Matching a target volume per atom among crystals that contain selenium

The aim is to find, among 8 crystals that contain selenium, a crystal with a volume per atom of 21.2 Å³ within 0.7 Å³. Candidates are calculated one after another with PBEsol in Quantum ESPRESSO. Each candidate is listed here with its mean atomic mass, which needs no new calculation.

| candidate | structure | mean atomic mass (u) |
|---|---|---|
| Zn6SeSO4 | P-3m1 | 47.28 |
| GaCuSe2 | I-42d | 72.80 |
| Zr3HfSe8 | P-4m2 | 90.33 |
| CdSe2C2 | Pc | 58.87 |
| Cd3HgTeSe3 | P3m1 | 112.79 |
| ZrHfSe4 | P-4m2 | 97.60 |
| Al2SeO2 | I4/mmm | 32.99 |
| CsAlSe2 | Fd-3m | 79.46 |

Earlier results indicate that, for crystals that contain selenium, the volume per atom is mostly larger where the mean atomic mass is higher. The choice of candidates follows this pattern.

For Al2SeO2, the first candidate, the calculated volume per atom is 12.3 Å³. The value falls short of the target, so the next choice is Zn6SeSO4, whose mean atomic mass is higher at 47.28 u. Its result is 12.0 Å³. The rule of thumb did not hold for Zn6SeSO4, whose result lies further from the target. The mean atomic mass alone does not decide the outcome, and the search continues. Since the value is too low, we turn to GaCuSe2, with a higher mean atomic mass of 72.80 u. The result is 21.4 Å³. That matches the target of 21.2 Å³, so this is the crystal that was sought.